Question: at which strain along [100] under uniaxial stress does the mean nearest-neighbour distance of LiAuO (Fddd) reach 2.044 Å, within 0.001 Å? Calculations with MACE-MPA-0 in MACE 0.3.16 are used to answer it. Only the settings -2.25, -1.5, -0.75 and 0 % are accessible to the calculations.

Starting point: 0 %, with a result of 2.051 Å.
With the result too high, the search turns to the side indicated by physics: stretching a crystal usually moves its atoms apart. Accordingly, -1.5 % is run next and returns 2.040 Å.
By a linear estimate through the last two points, the target lies at about -0.95 %. The next run uses -0.75 % and yields 2.046 Å.
Final state of the search: no setting within the tolerance. The results for the neighbouring settings -1.5 % and -0.75 % enclose 2.044 Å. Of the two, -0.75 % comes closest, at 2.046 Å. The straight-line estimate for reaching the target is about -1.00 %.